### Finding a crystal with the wanted mean nearest-neighbour distance among crystals that contain indium

Among 15 crystals that contain indium, we look for a mean nearest-neighbour distance of 3.43 Å, within 0.04 Å. One candidate at a time, PBE calculations in the unnamed plane-wave code give the mean nearest-neighbour distance. We start from the mean atomic mass, already known for all candidates:

```
candidate      structure  mean atomic mass (u)
GaIn4As5            Imm2                 90.36
Sc4AlInN6           Cmmm                 33.81
La6MgIn               Cm                121.57
AlIn3N4               Pm                 53.43
GaInSb2             C2/m                107.02
LiInSnO4          Pmc2_1                 43.50
ScAlIn2N4           Fmmm                 44.70
Ga5In3N8            P3m1                 50.32
YAl3In2N6           P3m1                 40.29
InCu2Sb            P-6m2                 90.92
InNi2As           Pmn2_1                 76.78
Ga2InN3             P3m1                 49.38
AlGa2InAs4            Cm                 72.62
Al5Ga4In3As12         P1                 69.06
AlIn2N3               R3                 49.77
```

Earlier results for crystals that contain indium show that those with a higher mean atomic mass mostly have a larger mean nearest-neighbour distance. We use this to guide the choice.

First comes Ga5In3N8, with a result of 2.00 Å. Too low, so we pick La6MgIn, with a higher mean atomic mass of 121.57 u, and get 3.41 Å. So this crystal is the one we look for, found after two runs.